For Ge2BiSbTe5 (Cm), we look for the share of Te replaced by Se at which the density equals 6.405 g/cm³ within 0.020 g/cm³. Each run uses LDA in CP2K 2026.2. We can run the calculation only at 0, 20, 60, 80 and 100 %.

A first calculation at 20 % returns 6.644 g/cm³. Too high a value and only one run leave the direction open. A second calculation at 60 % returns 6.555 g/cm³. The direction is correct, yet the step falls short. The next run, at 100 %, lies further on and yields 6.313 g/cm³. A straight line through the last two runs reaches the target at about 85 %. The nearest available setting is 80 %, and it gives 6.402 g/cm³. The value falls within the tolerance, which concludes the search.